This section determines, by PBEsol calculations in GPAW, the share of Ge replaced by Si that brings the volume per atom of Ge (diamond) to 20.15 Å³ within 0.10 Å³. Calculations are available only at the following settings: 0, 25, 50, 87.5 and 100 %.

At 87.5 % the calculation yields 20.44 Å³. Too high. With one point the direction is undetermined, so the next run is at 50 %: 21.46 Å³. A straight line through the two most recent runs puts the target at roughly 98 %. The next run uses 100 %, the closest possible setting, and yields 20.13 Å³. The result lies within the tolerance, so the search ends here.

The runs are summarized in the following table, in chronological order.

```
share replaced (%)  volume per atom (Å³)
87.5                               20.44
50                                 21.46
100                                20.13
```